Among 10 crystals that contain aluminium, the one with a minimum direct gap of 6.05 eV is to be found, to within 0.10 eV. The candidates are calculated one at a time in SIESTA with PW91. From earlier calculations, the volume per atom is already available for every candidate. These values are shown below.

| candidate | structure | volume per atom (Å³) |
|---|---|---|
| LiAlO2 | R-3m | 8.4 |
| Al2GaP3 | P3m1 | 21.2 |
| Sc2AlN3 | P-3m1 | 10.5 |
| Al2GaInSbAs3 | P2_1 | 26.7 |
| Li2Al3AgO6 | C2/m | 9.6 |
| AlInAs2 | R3m | 26.8 |
| Al3As2N | I-4m2 | 18.5 |
| Al4As3P | Cm | 23.1 |
| ScAl2InN4 | Pm | 13.0 |
| Al3GaO6 | Cm | 10.1 |

From earlier results it is known that, for crystals that contain aluminium, the minimum direct gap is mostly smaller when the volume per atom is larger. This rule, which is limited to crystals that contain aluminium, is followed here.

1. The first candidate is Al4As3P, for which a minimum direct gap of 1.83 eV is obtained.
2. A smaller volume per atom should bring the value up, so LiAlO2 is chosen, with 8.4 Å³. Its result is 6.12 eV.

This crystal is therefore the one that was looked for, and the search is complete.